Goal: among 11 crystals that contain titanium, find one whose mean nearest-neighbour distance is 2.199 Å, allowing 0.030 Å either way. We run PET-OMat-S in UPET for one candidate at a time. We already have the mean atomic mass for each candidate, so we list it here:

| candidate | structure | mean atomic mass (u) |
|---|---|---|
| Ti3NiPt2Ge3 | I-4m2 | 90 |
| TiVC | P3m1 | 37 |
| Ti4CoNiCu2 | P4mm | 55 |
| TiTaAl6 | C2/m | 49 |
| Hf2TiN3 | I4/mmm | 74 |
| ZrTiV2Co4Si4 | Pm | 49 |
| Ti2TaWN2 | P4mm | 81 |
| TiTa3Ru4 | Cmmm | 124 |
| HfTi2VO8 | P2 | 38 |
| ZrTiO4 | R-3m | 34 |
| TiZnCu2S4 | I-4 | 46 |

Earlier results for crystals that contain titanium show that those with a higher mean atomic mass mostly have a larger mean nearest-neighbour distance. We use that to pick the next candidate. Our first calculation is for TiTa3Ru4. The result is 2.689 Å. Too high, so the next candidate should have a lower mean atomic mass. We take Hf2TiN3 (74 u) and get 2.185 Å. This crystal meets the target of 2.199 Å within the tolerance, and the search ends.